Target: an elastic constant C33 of 187.77 GPa, within 9.00 GPa, among 14 crystals that contain bismuth. Each candidate is calculated in turn with PBE in the unnamed plane-wave code. Known volume per atom of the candidates, from previous calculations:

| candidate | structure | volume per atom (Å³) |
|---|---|---|
| Pd2BiAs | P-6m2 | 20.629 |
| TlBiTe2 | R-3m | 36.305 |
| Al3BiO6 | R3 | 10.305 |
| K4ZnBiAs | R3m | 41.810 |
| Ga3BiAs2 | I-4m2 | 26.745 |
| Sc2AlBiO6 | R3 | 12.199 |
| Bi2SeO2 | I4/mmm | 19.146 |
| LuScAlBiO6 | R3 | 12.488 |
| LiGe2BiO6 | P4/mmm | 10.929 |
| In6BiSb5 | P-4m2 | 37.112 |
| LaScAlBiO6 | R3 | 13.577 |
| Na3BiO4 | I-42m | 17.641 |
| RuBiO3 | R3c | 12.349 |
| HfPtBi | I4mm | 22.794 |

Earlier results for crystals that contain bismuth show that those with a larger volume per atom mostly have a lower elastic constant C33. This was used to guide the choice.

1. Sc2AlBiO6 is calculated first. Its elastic constant C33 comes out as 203.63 GPa.
2. The value lies above the target. A larger volume per atom is therefore sought, and LuScAlBiO6, at 12.488 Å³, gives 190.54 GPa.

This crystal matches the target, so the search is stopped. Total: two runs.